Calculations with HSE06 in the unnamed plane-wave code were made to find at which strain along [110] under uniaxial stress the uniaxial stress of SrCuSeF (P4/nmm) would come to 1.24 GPa, with a tolerance of 0.10 GPa. Only the settings -2, -1, +1 and +2 % were open to calculation.

The first run, at -2 %, gave -1.36 GPa.

The current result was too low. As more stretching needs more tensile stress, the setting was moved to +1 %, where the value came out at 0.62 GPa.

A straight line through the two most recent runs met the target at roughly +1.9 %. Since +2 % was the nearest available setting, it was taken next. It gave 1.20 GPa.

With this value inside the tolerance, the search was complete after three runs.